We search 16 crystals of space group Imma for a formation energy of −2.1156 eV/atom within 0.1000 eV/atom, calculating each candidate separately with PBE in CP2K. Each candidate already has a mean nearest-neighbour distance from earlier calculations. The table collects these values.

| candidate | mean nearest-neighbour distance (Å) |
|---|---|
| ZrVMn | 2.65 |
| YAlO3 | 1.97 |
| ZrTiSe4 | 2.61 |
| BaZrGe2O7 | 2.02 |
| CsTeSeO6 | 2.09 |
| KTeSeO6 | 2.08 |
| SrCuPt | 2.88 |
| SrPtRu | 2.83 |
| CsAlSO | 2.33 |
| HfVMn | 2.63 |
| VO2 | 1.81 |
| YAlIr | 2.79 |
| TiVMo | 2.69 |
| BaZrPb2O7 | 2.23 |
| Si5Sn2 | 2.45 |
| RbTeSeO6 | 2.09 |

The search draws on a trend from earlier results: crystals of space group Imma with a larger mean nearest-neighbour distance mostly have a higher formation energy.

RbTeSeO6 comes first and gives a formation energy of −0.7194 eV/atom. To bring the value down, the next candidate is VO2, with a smaller mean nearest-neighbour distance of 1.81 Å. It gives −2.3664 eV/atom. From a straight line through the last two points, the target lies at a mean nearest-neighbour distance near 1.85 Å. The nearest remaining crystal, YAlO3 at 1.97 Å, returns −3.2825 eV/atom. Contrary to the rule of thumb, YAlO3 moves the result away from the target, so the mean nearest-neighbour distance does not tell the whole story. Since the value is too low, we move to a larger mean nearest-neighbour distance and calculate KTeSeO6 (2.08 Å), which yields −0.7097 eV/atom. The last two results, joined by a straight line, point to a mean nearest-neighbour distance of about 2.02 Å. Of the candidates left, BaZrGe2O7 lies closest with 2.02 Å. It gives −2.1601 eV/atom. This crystal reaches the target of −2.1156 eV/atom within the tolerance, and the search stops.